## The band gap of crystals of space group Immm that contain oxygen: looking for a target value

The question in this section is which of 8 crystals of space group Immm that contain oxygen has a band gap of 1.30 eV, to within 0.09 eV. The band gap was calculated one candidate at a time with TPSS in VASP. The geometries come from an earlier relaxation with r2SCAN. For each candidate, the known mean atomic mass is shown in the table below.

| candidate | mean atomic mass (u) |
|---|---|
| GeSn3O8 | 46 |
| Ir3RuO8 | 67 |
| IrW3O8 | 73 |
| Hf2GeSnO8 | 56 |
| Ti2SiGeO8 | 27 |
| TiTa2NbO8 | 53 |
| Ir3WO8 | 74 |
| RbO | 51 |

Among crystals of space group Immm that contain oxygen, previous results show that the band gap is mostly smaller where the mean atomic mass is higher, so the choice was guided by the mean atomic mass.

1. I began with Ir3RuO8, which gives 0.00 eV.
2. The value is below the target, so the next candidate has a lower mean atomic mass. This is GeSn3O8 (46 u), which gives 1.18 eV.
3. The result falls short of the target, so Ti2SiGeO8 was chosen for its lower mean atomic mass (27 u). It gives 1.29 eV.

As this falls within the tolerance, this crystal is the one sought, and no further crystals were examined.